Search among crystals that contain calcium for a target effective hole mass

Which of 12 crystals that contain calcium has an effective hole mass of 1.72 mₑ, within 0.10 mₑ? To answer this, PBEsol calculations in the unnamed code were run for one candidate at a time.

For reference, the candidates' band gaps from earlier calculations were as follows.

| candidate | structure | band gap (eV) |
|---|---|---|
| Ca3VO4 | Pm-3m | 1.26 |
| Ca4ZrHf3S12 | Pm | 0.45 |
| CaSiP2 | I-42d | 1.10 |
| Ca2ZrGeO6 | Amm2 | 2.90 |
| CaZr2PbS6 | Pmm2 | 0.65 |
| Ca2Ti2MnO8 | C2/m | 1.83 |
| SrCa2O3 | Immm | 2.83 |
| Ca4Zr3HfS12 | Pm | 0.42 |
| CaMg2Bi2 | P-3m1 | 0.51 |
| Ca2AlAgS4 | I-42m | 1.94 |
| Ca2PbF6 | P-3m1 | 4.67 |
| CaZrTiPbO6 | Pmm2 | 2.29 |

For crystals that contain calcium, earlier results indicated that the effective hole mass was mostly larger when the band gap was larger. Candidates were picked on that basis.

The first candidate was Ca2PbF6, with a calculated effective hole mass of 4.41 mₑ.

Too high. A smaller band gap was sought, and CaZrTiPbO6, at 2.29 eV, gave 0.53 mₑ.

Linear estimate of the band gap at the target: about 3.02 eV. Nearest remaining candidate: Ca2ZrGeO6 (2.90 eV). Result: 1.67 mₑ.

With this result inside the tolerance, the crystal was identified and no further candidates were examined. The search used three runs.